### Exercise: finding a wanted density among crystals that contain sodium

Problem: which of 13 crystals that contain sodium has a density of 4.61 g/cm³, within 0.10 g/cm³? We calculate the density one candidate at a time, with PET-OMAD-S in UPET. Each candidate's mean atomic mass is given below. These values are known before the search begins.

| candidate | structure | mean atomic mass (u) |
|---|---|---|
| Na5Li3Te4 | P-43m | 53.8 |
| NaLuS2 | R-3m | 65.5 |
| NaAg3I4 | P-43m | 106.8 |
| Na3In2CoO6 | C2/m | 37.8 |
| Na2HgSI | P4/mmm | 81.1 |
| NaLiSe | P4/nmm | 36.3 |
| NaZnAs | P4/nmm | 54.4 |
| BaNaTiBiO6 | F-43m | 51.3 |
| NaLi3S2 | Pn-3m | 18.0 |
| KNaHgTe2 | P-4m2 | 103.6 |
| Na4AsBr | I4/mmm | 41.1 |
| NaNbO3 | R3m | 32.8 |
| NaHO | P2_1/m | 13.3 |

Earlier results give us a guide for crystals that contain sodium. The mean atomic mass and the density mostly rise together in them. So a higher mean atomic mass points to a higher density.

We start with NaLiSe. The calculation gives 3.06 g/cm³.

The result falls short of the target. The next candidate should have a higher mean atomic mass. We take NaLuS2, whose mean atomic mass is 65.5 u, and obtain 5.12 g/cm³.

The linear estimate gives a mean atomic mass of 58.3 u. The best match left is NaZnAs, at 54.4 u. The calculation gives 4.52 g/cm³.

The value matches the target within the tolerance. This crystal is the one sought, found after three runs.